Question: which of the 10 crystals of two elements has a transverse speed of sound of 5.2 km/s, within 0.1 km/s? I calculate the transverse speed of sound with LDA in the unnamed code, one candidate at a time.

From earlier calculations I already have the mean nearest-neighbour distance of each candidate:

| candidate | structure | mean nearest-neighbour distance (Å) |
|---|---|---|
| LiPt7 | Fm-3m | 2.723 |
| MoPb2 | P6_222 | 2.929 |
| PdAs2 | C2/c | 2.406 |
| CdO | wurtzite | 2.154 |
| LaH2 | fluorite | 2.407 |
| CdTe | zinc blende | 2.775 |
| MoO3 | ReO3 type | 1.882 |
| TaN | wurtzite | 1.956 |
| TlAg | P4/mmm | 3.012 |
| HgTe | zinc blende | 2.787 |

Earlier results for crystals of two elements show that those with a larger mean nearest-neighbour distance mostly have a lower transverse speed of sound. I use this to choose the next candidate. For CdTe, the first candidate, the transverse speed of sound is 1.6 km/s. Too low. I switch to a smaller mean nearest-neighbour distance, choosing MoO3 at 1.882 Å: 5.2 km/s. It matches 5.2 km/s within the tolerance, so this is the crystal I wanted.